At which pressure does the band gap of MgPbS2 (R3m) reach 1.64 eV, within 0.03 eV? We answer this with HSE06@PBE calculations in GPAW. A relaxation with LDA provides the crystal structures for these calculations. We can run the calculations only at 0, 2, 4, 6 and 8 GPa.

The first run, at 0 GPa, gives 1.78 eV. We begin at the edge of the range and get a value that is too high. This leaves one direction open, so we continue with 2 GPa and obtain 1.63 eV. That is close enough to the target of 1.64 eV, and the search ends. Interpolating between the runs, exactly 1.64 eV lies at about 1.87 GPa.